Our aim is a crystal with an ionisation energy of 4.058 eV, within 0.100 eV, among 13 films that contain silicon. We calculate candidates one after the other with PBE in GPAW. The following table collects the mean nearest-neighbour distance of the candidates from earlier calculations.

| candidate | crystal structure | film | mean nearest-neighbour distance (Å) |
|---|---|---|---|
| SiSe2(110) | I-42d | 12.1 Å | 2.2593 |
| MgSiP2(010) | Pna2_1 | 4.0 Å | 2.2426 |
| ZnSiN2(010) | Pna2_1 | 6.3 Å | 1.7701 |
| Si3C(100) | Fmm2 | 6.8 Å | 1.8793 |
| SrAl2Si2(11-20) | P-3m1 | 4.2 Å | 2.6039 |
| SiGeO4(001) | P2/c | 9.3 Å | 1.7361 |
| SiC(11-20) | P-6m2 | 6.2 Å | 1.6813 |
| Si2GeN4(100) | P2_1/m | 13.5 Å | 1.7484 |
| Si2GeSnC2(11-20) | P3m1 | 5.3 Å | 1.9841 |
| ZrSiC2(10-10) | P6_3mc | 5.9 Å | 1.9516 |
| SiGe2C3(010) | Cm | 6.4 Å | 1.7175 |
| MgSiO3(11-20) | R3c | 4.9 Å | 1.7907 |
| SiO2(001) | P4_12_12 | 10.6 Å | 1.6108 |

Among films that contain silicon, a larger mean nearest-neighbour distance mostly goes with a lower ionisation energy, according to earlier results. The search uses this to pick candidates.

1. The first candidate is MgSiO3(11-20), and its ionisation energy comes out at 6.288 eV.
2. The last value lies above the target, so the next candidate needs a larger mean nearest-neighbour distance. We choose SiSe2(110) (2.2593 Å), which gives 6.177 eV.
3. To bring the value down, we take SrAl2Si2(11-20), a crystal with a larger mean nearest-neighbour distance of 2.6039 Å. The result is 4.073 eV.

This is the crystal in question, and the search ends after three runs.